### A crystal with the target mean nearest-neighbour distance among crystals of space group R-3m that contain nitrogen

I want to find which of 11 crystals of space group R-3m that contain nitrogen has a mean nearest-neighbour distance of 1.986 Å, within 0.010 Å. I calculate the mean nearest-neighbour distance one candidate at a time with PBE in SIESTA 5.4.2.

I already have the mean atomic mass for all candidates, as follows.

```
candidate,mean atomic mass (u)
CaCN2,20.0
YGa4N5,43.8
Hf4C3N,95.5
ScBN2,20.9
ScInN2,46.9
YAl4N5,26.7
TiGeN2,37.1
ZrHf3N4,85.3
YSc2In2N5,47.8
TiPtN2,67.7
MgGeN2,31.2
```

I rely on a trend seen in earlier results for crystals of space group R-3m that contain nitrogen: those with a higher mean atomic mass mostly have a larger mean nearest-neighbour distance. Starting with ZrHf3N4, I obtain a mean nearest-neighbour distance of 2.271 Å. That is too high, so I take a crystal with a lower mean atomic mass: YSc2In2N5, with 47.8 u. It gives 2.330 Å. With YSc2In2N5 the value went the wrong way, contrary to the rule of thumb. The mean atomic mass alone does not decide it, and I go on. To bring the value down I go to a lower mean atomic mass: ScBN2 at 20.9 u gives 1.991 Å. I stopped here, since this crystal fits the target of 1.986 Å.